A crystal with a target density from a set of crystals that contain oxygen

Among 10 crystals that contain oxygen, we search for one with a density of 4.720 g/cm³, within 0.100 g/cm³. Candidates are calculated one at a time with MACE-MPA-0 in MACE.

Each candidate's mean atomic mass is already available, as listed below.

| candidate | structure | mean atomic mass (u) |
|---|---|---|
| KSn2BiO6 | Pmm2 | 58.15 |
| NaMnO2 | C2/m | 27.48 |
| NaAgO | R3m | 48.95 |
| KYSn2O6 | Fm-3m | 46.14 |
| La2ScGaO6 | Fm-3m | 48.85 |
| BaSrPb2O6 | P4mm | 73.53 |
| MgAl3GaCdO8 | R3m | 29.67 |
| K3LiO2 | Pn-3m | 26.04 |
| BaZr2PbO6 | Pm | 62.30 |
| K2TiPbO4 | I-4m2 | 49.66 |

The choice is guided by earlier results for crystals that contain oxygen: where the mean atomic mass is higher, the density is mostly higher as well.

K2TiPbO4 comes first and gives 5.110 g/cm³. The result is too high. Next is KYSn2O6, whose mean atomic mass is lower (46.14 u), giving 5.686 g/cm³. The result for KYSn2O6 moved away from the target, against the rule of thumb, so the mean atomic mass does not decide alone. The search continues. Since the value exceeds the target, MgAl3GaCdO8 follows, with a lower mean atomic mass (29.67 u) and a result of 4.668 g/cm³. With the target of 4.720 g/cm³ met within tolerance, this crystal ends the search. In total, three runs were made.